The goal is a volume per atom of 27.74 Å³ for In4As3P (P-43m), give or take 0.01 Å³. The question is what strain along [001] under uniaxial stress gets there. We use GFN1-xTB calculations in tblite to find out. Runs were possible at a fixed set of settings only. These were 0, +0.75, +1.5 and +2.25 %.

The first run is at 0 %. It gives 27.67 Å³. The search tries +1.5 % next and gets 27.74 Å³. The reason for this choice is simple. The value was too low, and stretching a crystal usually gives it more volume. Done. At +1.5 %, we get 27.74 Å³. In total, the search needed two runs.